The task is to find the biaxial strain in the (001) plane at which the volume per atom of BaPCl (Cc) reaches 28.8 Å³, within 0.1 Å³. This is answered by calculations with PET-OMAD-S in UPET 0.3.1. Runs are possible at -3, -2, -1 and 0 %, and at no intermediate or other setting.

At 0 %, the first calculation yields 29.7 Å³. It is known that stretching a crystal usually gives it more volume. As the value so far is too high, the next setting lies on the side this indicates, and the run at −2 % gives 29.1 Å³. The straight line through the two most recent results meets the target at roughly −3.0 %. At −3 %, the nearest setting available, the result is 28.8 Å³. This result is acceptable within the tolerance, which ends the search.

The table below summarises every run described so far, arranged in the order of execution.

| strain (%) | volume per atom (Å³) |
|---|---|
| 0 | 29.7 |
| −2 | 29.1 |
| −3 | 28.8 |